Matching a wanted effective hole mass within crystals that contain antimony

I wanted to find, among 8 crystals that contain antimony, one with an effective hole mass of 2.843 mₑ give or take 0.030 mₑ. Each candidate was calculated in turn with PBE+D3 in VASP 6.6.1. The crystal structures come from a prior PBE+D3(BJ) relaxation.

The table below lists the band gap of every candidate, as known from earlier calculations.

```
candidate	band gap (eV)
BiSb3S4Br4 (Pm)	1.6
Sb4Te3S3 (Cm)	0.5
InSb3S6 (R3m)	0.4
MgSbSe3 (R-3)	0.9
Bi3SbS4Br4 (Pm)	1.7
Sb3AsO6 (P2_1)	2.9
Sb3As5O12 (P1)	3.2
BiSbS2Br2 (Pmn2_1)	1.7
```

In earlier results for crystals that contain antimony, the ones with a larger band gap mostly had a larger effective hole mass, which is what I used here.

I began with BiSb3S4Br4. Its effective hole mass comes out at 0.786 mₑ.

To bring the value up, Sb3As5O12 is chosen for its larger band gap (3.2 eV). Result: 2.857 mₑ.

That matches 2.843 mₑ, so this is the crystal I was after, found in two runs.